## Band gap of crystals that contain tellurium: screening for a target value

A crystal with a band gap of 1.6 eV (tolerance 0.1 eV) is sought among 12 crystals that contain tellurium. Each candidate is calculated in turn, using r2SCAN in GPAW.

For reference, the formation energy of each candidate, known from previous calculations, is tabulated here.

| candidate | structure | formation energy (eV/atom) |
|---|---|---|
| Mg3Zn2CdTe6 | Cm | -0.80 |
| GaInTe3 | P6_3/mmc | -0.18 |
| Zn3Cd6HgTe8Se2 | C2 | -0.56 |
| CdCu2GeTe4 | I-4 | -0.23 |
| GaBiTeS2 | Imm2 | -0.37 |
| Mg2PbTe2Se | Imm2 | -0.86 |
| Cu2HgSiTe4 | Aem2 | -0.14 |
| CdHg3Te3Se | Cm | -0.32 |
| PdTe | NiAs type | -0.36 |
| Cd3Te2Se | C222 | -0.52 |
| Li2CdGeTe4 | I-42m | -0.61 |
| MgPb2TeSe2 | Immm | -0.79 |

Among crystals that contain tellurium, earlier results indicate that a higher formation energy mostly goes with a smaller band gap. The choice of candidates was guided by this.

The first candidate is PdTe. Its band gap comes out as 0.0 eV. Too low. Next is Mg2PbTe2Se, whose formation energy is lower (-0.86 eV/atom). Result: 1.6 eV. This matches the target within the tolerance, and the search ends with this crystal.